# Selection among mercury-doped crystals by change in volume per atom

The task is to find, among 10 mercury-doped crystals, one with a change in volume per atom within 0.1 % of 0.5 %. Each candidate requires a separate PBEsol calculation in the unnamed plane-wave code.

The distance to the site's neighbours of each candidate is known from earlier calculations and is listed below.

| candidate | crystal structure | defect | mean distance to neighbours (Å) |
|---|---|---|---|
| Al6SbAs5 | P3m1 | Hg-doped, cell of 48 atoms | 2.597 |
| InAgO2 | R-3m | Hg-doped, cell of 28 atoms | 2.332 |
| GaIn3Sb3P | Pmm2 | Hg-doped, cell of 32 atoms | 2.755 |
| SrTe | rock salt | Hg-doped, cell of 32 atoms | 3.179 |
| Al2In5P7 | R3m | Hg-doped, cell of 42 atoms | 2.556 |
| AlGa2In2As5 | R3m | Hg-doped, cell of 30 atoms | 2.582 |
| InMo6As | Pm-3 | Hg-doped, cell of 32 atoms | 2.800 |
| Ga4InAs5 | R3m | Hg-doped, cell of 40 atoms | 2.583 |
| BP | wurtzite | Hg-doped, cell of 72 atoms | 2.315 |
| InPt7 | Fm-3m | Hg-doped, cell of 32 atoms | 2.810 |

Rule from earlier results, limited to mercury-doped crystals: a larger distance to the site's neighbours mostly goes with a smaller change in volume per atom. This rule guides the choice.

1. The first run, on Hg-doped InMo6As, yields 0.0 %.
2. Since the value lies below the target, Hg-doped Al6SbAs5 is chosen for its smaller distance to the site's neighbours of 2.597 Å. It yields 0.6 %.

With this result the crystal matches the target of 0.5 % within the tolerance, and the search stops.